Finding the biaxial strain in the (0001) plane at which TiMo3Te4Se4 (P3m1) has the desired density

The aim is to find the biaxial strain in the (0001) plane at which the density of TiMo3Te4Se4 (P3m1) comes to 7.54 g/cm³, within 0.02 g/cm³. Calculations with PBE+D3(BJ) in GPAW 26.7.0 are used for this. Only the settings -2, -1, 0, +1 and +2 % are available for runs.

At 0 %, the first calculation yields 7.29 g/cm³.

As stretching a crystal usually lowers its density, and the present result is too low, the setting -2 % lies on the appropriate side. Its run gives 7.53 g/cm³.

The result lies within the tolerance of the target value, so the search is complete after two runs.